The goal is an effective hole mass of 3.542 mₑ, with a tolerance of 0.100 mₑ, among 13 crystals that contain tin. We work through them one by one with PBEsol calculations in CP2K 2026.2. Before these calculations, the crystal structures had already been relaxed with r2SCAN.

Each candidate's minimum direct gap is already known from earlier calculations, and the table shows them.

| candidate | minimum direct gap (eV) |
|---|---|
| SnC3O8 (C2) | 3.0 |
| BaSrTiSnO6 (Pmmm) | 2.9 |
| Ag3SnP7 (P2_1/m) | 0.6 |
| ZnSi2SnO6 (C2/c) | 3.3 |
| HfGe4SnO8 (P2/m) | 1.6 |
| BaTi2SnO7 (Imma) | 1.1 |
| GaSnBO4 (Pnma) | 3.1 |
| ZrHfSnO6 (P3m1) | 3.0 |
| KScSn2O6 (Amm2) | 1.9 |
| ZrPtSn2S8 (C2/m) | 0.8 |
| TiSnO3 (P2_1/m) | 2.1 |
| Na2WSnO6 (R-3) | 3.1 |
| HfSn2Pb3O9 (Cmmm) | 2.6 |

Among crystals that contain tin, a larger minimum direct gap has mostly gone with a larger effective hole mass in earlier results, so we can use the minimum direct gap as a guide.

1. So we try BaSrTiSnO6 first, and the effective hole mass is 1.070 mₑ.
2. Since that's too low, we look for a larger minimum direct gap. For ZnSi2SnO6 the minimum direct gap is 3.3 eV, and the result is 3.559 mₑ.

That is within the tolerance, so this crystal is the one we were looking for, found after two runs.